Pressure needed for a given density in H2C6S2I2O (P-1)

Which pressure gives H2C6S2I2O (P-1) a density of 3.41 g/cm³, within 0.04 g/cm³? Runs with rVV10 in the unnamed code settle it. Calculations can be done at 0, 2, 4 and 8 GPa and at no other setting.

The first run, at 0 GPa, gives 3.12 g/cm³. The value so far is too low. Since pressure raises the density, the next setting is 2 GPa. It gives 3.41 g/cm³. That result is close enough to 3.41 g/cm³. The search stops after two runs.